Finding a crystal with a given formation energy among crystals of space group P-4m2

The task is to find which of 14 crystals of space group P-4m2 has a formation energy of 0.8957 eV/atom, give or take 0.1000 eV/atom. Each candidate is calculated in turn with PBEsol, using CP2K.

The starting point is the mean nearest-neighbour distance of each candidate, which earlier calculations have already supplied:

| candidate | mean nearest-neighbour distance (Å) |
|---|---|
| In4AsP3 | 2.57 |
| HfAlTlAs2 | 2.74 |
| HfSnO4 | 2.05 |
| B2SbAs | 2.15 |
| LuTaO4 | 2.07 |
| HfAlTlP2 | 2.63 |
| TaAlO4 | 1.91 |
| Cs2K3LiTeO2 | 2.57 |
| ScAlGa2N4 | 1.96 |
| ScInSnC2 | 2.42 |
| AlGa2SbN4 | 1.99 |
| MnAl2ReSn2 | 2.67 |
| SiSn3 | 2.72 |
| GeSnPb2 | 2.84 |

In earlier results for crystals of space group P-4m2, the mean nearest-neighbour distance and the formation energy have mostly risen together, so that a larger mean nearest-neighbour distance meant a higher formation energy. The search follows this trend. We start with ScAlGa2N4. Its formation energy is -1.0807 eV/atom. The last result lies below the target, which calls for a larger mean nearest-neighbour distance. The candidate ScInSnC2, at 2.42 Å, yields 0.9106 eV/atom. This result is within the tolerance, and so this crystal is the answer to the search.